The task is to find, among 14 crystals that contain antimony, a crystal whose formation energy is -0.444 eV/atom, with a tolerance of 0.050 eV/atom. Each candidate is calculated in turn using PBEsol in Quantum ESPRESSO.

For each candidate we already know the mean atomic mass, as listed below.

```
candidate    structure  mean atomic mass (u)
Ge2BiSb3Te8       C222                   124
In2SbAs           P3m1                   107
Ag12Sn3Sb         Pmm2                   111
Al2GaSbN4        P-42m                    38
Mg4Sb2O         I4/mmm                    51
In2BSb2As         Imm2                    93
AlGa3Sb2As2         Cm                    79
GaSbAsN           P3m1                    70
InBSbAs            R3m                    81
Au2SiSbP          Amm2                   115
Al4Sb3As         I-42m                    69
Ga2B2SbAsN2         Pm                    48
Cs3Sb2Cl9         P321                    69
Al2Ga2Sb3P        Amm2                    74
```

For crystals that contain antimony, previous results indicate that the formation energy is mostly higher where the mean atomic mass is higher. The search makes use of this when choosing the next crystal.

First, Ag12Sn3Sb is calculated, giving -0.039 eV/atom.

That is too high, so the next candidate is a crystal with a lower mean atomic mass: In2BSb2As, whose mean atomic mass is 93 u. It gives 0.211 eV/atom.

The result for In2BSb2As moved away from the target, against the rule of thumb, so mean atomic mass is not all that counts. The search goes on. As the result lies above the target, the next choice is Ga2B2SbAsN2, with a lower mean atomic mass of 48 u. It gives -0.115 eV/atom.

The result is above the target. We therefore move to a lower mean atomic mass and take Al2GaSbN4 (38 u), which gives -0.475 eV/atom.

Since this agrees with -0.444 eV/atom, the crystal sought has been found, after four runs.